At which strain along [0001] under uniaxial stress does the mean nearest-neighbour distance of Al4InAs3P2 (R3m) come to 2.4475 Å, within 0.0010 Å? Runs with PBEsol in VASP 6.6.1 were made to find out. Only the settings -1, 0, +1 and +2 % were available for the runs.

A first run at 0 % gave 2.4348 Å.

Because stretching a crystal usually moves its atoms apart and the value so far was too low, the setting +2 % was tried next. It gave 2.4475 Å. This was within the tolerance, and the search ended after two runs.